**Screening crystals of space group Pm by their estimated Vickers hardness**

Which of 12 crystals of space group Pm has an estimated Vickers hardness of 12 GPa, within 1 GPa? To find out, the estimated Vickers hardness is calculated for one candidate at a time with PET-OMAD-S in UPET.

The mean nearest-neighbour distance of every candidate is already known from earlier calculations, as the following table shows.

\begin{tabular}{lr}
\hline
candidate & mean nearest-neighbour distance (Å) \\
\hline
Al2In2SbAsP2 & 2.48 \\
Ga2InBAs4 & 2.29 \\
AlGaIn2N4 & 1.97 \\
Al2Ga3In5Sb10 & 2.71 \\
Al3GaSb2AsP & 2.47 \\
AlIn3N4 & 2.02 \\
Si7C & 2.13 \\
Si2Ge3SnN8 & 1.80 \\
GaIn3As3N & 2.32 \\
Al7InSb3As2P3 & 2.45 \\
Ga5InAs4N2 & 2.20 \\
Si5Sn3 & 2.44 \\
\hline
\end{tabular}

For crystals of space group Pm, earlier results suggest that the mean nearest-neighbour distance and the estimated Vickers hardness tend to move in opposite directions: a larger mean nearest-neighbour distance mostly comes with a lower estimated Vickers hardness. This guides the choice of candidates. For the first candidate, Ga2InBAs4, the estimated Vickers hardness is found to be 6 GPa. Since the value lies below the target, we turn to a crystal with a smaller mean nearest-neighbour distance, namely Si2Ge3SnN8 with 1.80 Å, and obtain 12 GPa. With that, the search is over, since this crystal matches the target within the tolerance after two runs.